Goal: find the biaxial strain in the (100) plane at which the volume per atom of Al4AsP3 (Pm) reaches 21.481 Å³, within 0.040 Å³. Calculations with PBEsol in VASP. Runs are possible only at -1.5, -0.75, 0, +0.75 and +1.5 %.

First run at 0 % gives 21.046 Å³. Current result: too low. Because stretching a crystal usually gives it more volume, +0.75 % is the setting to try next. The run gives 21.251 Å³.

The last two runs put the target at about +1.59 % on a straight line. The closest setting, +1.5 %, gives 21.459 Å³. This result is close enough to 21.481 Å³, and the search ends.